At which pressure does the lattice parameter c of Cd4SiSnO8 (P2/m) reach 9.6550 Å, within 0.0080 Å? We answer this with PBEsol calculations in VASP. Only the settings 0, 1.5, 3, 4.5 and 6 GPa can be computed, and the search is restricted to them.

At 0 GPa, the first result is 9.7731 Å. Setting 1.5 GPa is tried next and gives 9.7332 Å. The choice follows from the last result being too high, since pressure usually shortens the lattice parameters. A linear estimate from the last two runs puts the target near 4.4 GPa. We run at 4.5 GPa, the closest available setting, and obtain 9.6564 Å. This is within the tolerance, so the search stops here.